Screening crystals that contain palladium for a target mean nearest-neighbour distance

I am looking for a crystal among 12 crystals that contain palladium whose mean nearest-neighbour distance is 1.78 Å, give or take 0.04 Å. Each candidate is calculated separately with vdW-DF-C09 in SIESTA. I start from the mean atomic mass, which is available for all candidates:

| candidate | structure | mean atomic mass (u) |
|---|---|---|
| Li2PdH2 | I4/mmm | 24.46 |
| LaPd5 | P6/mmm | 111.83 |
| Co2NiPdSn4 | P-3m1 | 94.73 |
| AuPdBi8 | C222 | 197.52 |
| NiPd3Ir2Si3 | Pm | 94.07 |
| PdPt | P4/mmm | 150.75 |
| La2Al4Ag3Pd3 | Amm2 | 85.72 |
| NiAu2PdSn4 | P-3m1 | 129.24 |
| BaPd2Sb2 | P4/mmm | 118.74 |
| PdTe | NiAs type | 117.01 |
| Cu2PdH2 | I4/mmm | 47.11 |
| CoCuPdSn | P3m1 | 86.90 |

I picked the candidate using earlier results for crystals that contain palladium, where the mean nearest-neighbour distance is mostly larger when the mean atomic mass is higher. I began with LaPd5. Its mean nearest-neighbour distance comes out as 2.73 Å. Since the result is above the target, I picked a crystal with a lower mean atomic mass: Li2PdH2, at 24.46 u. It gives 1.79 Å. This is the crystal I was looking for, so the search ends here.